**Search over pressure for a set lattice parameter c in Ag2Ge2O3 (R-3m)**

The aim is to find the pressure at which the lattice parameter c of Ag2Ge2O3 (R-3m) reaches 10.9856 Å, to within 0.0070 Å. Calculations with PBEsol in VASP are used for this. The choice of setting is confined to 0, 1.5, 3, 4.5 and 6 GPa.

The first run, at 0 GPa, gives 11.0314 Å.

So far the value is too high. It is known that pressure usually shortens the lattice parameters. Accordingly, 1.5 GPa is tried next and gives 10.9865 Å. That meets the target of 10.9856 Å within the tolerance, and the search stops after two runs.